Matching a desired minimum optical phonon frequency within a set of crystals of space group R3c that contain oxygen

The task is to find, among 12 crystals of space group R3c that contain oxygen, a crystal whose minimum optical phonon frequency is 115.40 cm⁻¹, allowing a deviation of 2.00 cm⁻¹. We calculate the candidates one after another with MACE-MPA-0 in MACE 0.3.16.

Before we begin, we collect the known values of mean atomic mass for all candidates in a table.

| candidate | mean atomic mass (u) |
|---|---|
| NaBiO3 | 56.0 |
| ScInO3 | 41.6 |
| LiBiO3 | 52.8 |
| GdGaO3 | 55.0 |
| LaYO3 | 55.2 |
| LuYO3 | 62.4 |
| CdSnO3 | 55.8 |
| ZrMnO3 | 38.8 |
| ScAlO3 | 24.0 |
| BiFeO3 | 62.6 |
| RuBiO3 | 71.6 |
| HfCoO3 | 57.1 |

To choose among the candidates, we can draw on earlier results for crystals of space group R3c that contain oxygen. In these, crystals with a higher mean atomic mass mostly have a lower minimum optical phonon frequency.

The first candidate is ScInO3, with a calculated minimum optical phonon frequency of 135.21 cm⁻¹. We are above the target, so we look for a higher mean atomic mass. The choice falls on LiBiO3, with 52.8 u, which gives 114.39 cm⁻¹. This crystal therefore meets the target of 115.40 cm⁻¹, and the search is complete. It took two runs.